**Dependence of the minimum direct gap of Zn2AlGa3O8 (R-3m) on biaxial strain in the (0001) plane**

The aim is the biaxial strain in the (0001) plane giving Zn2AlGa3O8 (R-3m) a minimum direct gap of 2.94 eV, within 0.02 eV, found by RPBE calculations in GPAW. The calculations use structures relaxed earlier with PBEsol. Values exist only at -0.75, 0, +0.75 and +1.5 %, with no intermediate settings.

Initially, at 0 %, the value is 3.06 eV. The result exceeds the target, and a single run fixes no direction, so a trial at +1.5 % is made, giving 2.80 eV. By a straight line through the two latest runs, the target lies at about +0.69 %, so +0.75 % is next, giving 2.93 eV. This meets the target within the tolerance and concludes the search.

The table below gives every run in sequence.

| strain (%) | minimum direct gap (eV) |
|---|---|
| 0 | 3.06 |
| 1.5 | 2.80 |
| 0.75 | 2.93 |